The surface energy across films with (11-20) faces and the search for a desired value

To identify, among 12 films with (11-20) faces, a crystal with a surface energy of 0.446 J/m² to within 0.080 J/m², r2SCAN calculations in VASP are carried out for one candidate after another.

Earlier calculations give the mean nearest-neighbour distance of each candidate, as listed in the table below.

```json
[
  {"candidate": "GePb2C(11-20)", "crystal structure": "R3m", "film": "6.1 Å", "mean nearest-neighbour distance (Å)": 2.19},
  {"candidate": "MnZnS2(11-20)", "crystal structure": "P3m1", "film": "3.8 Å", "mean nearest-neighbour distance (Å)": 2.28},
  {"candidate": "Hg2TeS(11-20)", "crystal structure": "R3m", "film": "4.4 Å", "mean nearest-neighbour distance (Å)": 2.56},
  {"candidate": "TiSiC2(11-20)", "crystal structure": "P3m1", "film": "8.1 Å", "mean nearest-neighbour distance (Å)": 1.88},
  {"candidate": "AlBPN(11-20)", "crystal structure": "P3m1", "film": "9.5 Å", "mean nearest-neighbour distance (Å)": 1.72},
  {"candidate": "MgCdSeS(11-20)", "crystal structure": "P3m1", "film": "10.4 Å", "mean nearest-neighbour distance (Å)": 2.48},
  {"candidate": "InBP2(11-20)", "crystal structure": "R3m", "film": "5.4 Å", "mean nearest-neighbour distance (Å)": 2.07},
  {"candidate": "ZrTiN2(11-20)", "crystal structure": "R-3m", "film": "6.2 Å", "mean nearest-neighbour distance (Å)": 2.04},
  {"candidate": "GaBN2(11-20)", "crystal structure": "P3m1", "film": "7.2 Å", "mean nearest-neighbour distance (Å)": 1.60},
  {"candidate": "CsGeCl3(11-20)", "crystal structure": "R3m", "film": "3.9 Å", "mean nearest-neighbour distance (Å)": 2.57},
  {"candidate": "PbSbAsO6(11-20)", "crystal structure": "P312", "film": "7.8 Å", "mean nearest-neighbour distance (Å)": 1.89},
  {"candidate": "MgBeSe2(11-20)", "crystal structure": "P3m1", "film": "9.7 Å", "mean nearest-neighbour distance (Å)": 2.29}
]
```

Earlier results for films with (11-20) faces show that those with a larger mean nearest-neighbour distance mostly have a lower surface energy, and this guides the choice of candidate.

Starting with TiSiC2(11-20), one obtains a surface energy of 2.033 J/m². Being too high, the result points towards a larger mean nearest-neighbour distance. The choice falls on MgCdSeS(11-20) (2.48 Å), which gives 0.431 J/m². The target of 0.446 J/m² is matched to within the tolerance, and the search among the crystals stops here.